Of 15 crystals of space group C2/m, one with an effective hole mass of 1.28 mₑ, within 0.08 mₑ, is sought. Each candidate is calculated in turn with r2SCAN in the unnamed plane-wave code.

Values of minimum direct gap from earlier calculations are as follows.

```
candidate   minimum direct gap (eV)
SrCaCd4As4                     0.70
AlIn2N3                        1.74
Sr2Sb2S3O2                     1.44
Mg6Se5S                        2.69
ThTi2O6                        3.70
Cd2Sb2O7                       2.16
SrCa4O5                        4.36
InCu7O4                        0.70
K2WO4                          5.44
Bi4AsIO4                       0.66
Ba2Sn3O8                       3.38
Sn2Te5                         0.70
Y3Sc2InN6                      1.10
GeSn3O8                        1.76
Mg2Nb2O7                       4.04
```

For crystals of space group C2/m, earlier results indicate that minimum direct gap and effective hole mass mostly rise together: a larger minimum direct gap usually means a larger effective hole mass. The next candidate is picked on this basis. Run 1, Sn2Te5: 0.13 mₑ. Since the last result is too low, the next candidate has a larger minimum direct gap: Mg6Se5S, at 2.69 eV, giving 0.42 mₑ. Too low. Next candidate, larger in minimum direct gap: Mg2Nb2O7 (4.04 eV), with 1.53 mₑ. Estimate (straight line, last two results): minimum direct gap of 3.74 eV. Remaining candidate closest to it: ThTi2O6, 3.70 eV. Result: 1.28 mₑ. This crystal is the one sought, and the search ends.